This section looks for the biaxial strain in the (100) plane at which MnFeNi5Pt (P4/mmm) has a density of 10.405 g/cm³. A deviation of 0.010 g/cm³ is allowed. The calculations use MACE-MPA-0 in MACE 0.3.16. Runs are possible only at the following settings: -1.5, -1, -0.5 and 0 %.

A first run is made at -0.5 %. It gives 10.426 g/cm³.

So far the result is too high. Since stretching a crystal usually lowers its density, the next setting should be 0 %. The run with 0 % gives 10.377 g/cm³.

The target of 10.405 g/cm³ cannot be met with the available settings. It lies between the results of the neighbours -0.5 % and 0 %. Both results are outside the tolerance. The nearest is -0.5 %, at 10.426 g/cm³. The target would be reached at about -0.29 % on a straight line between them.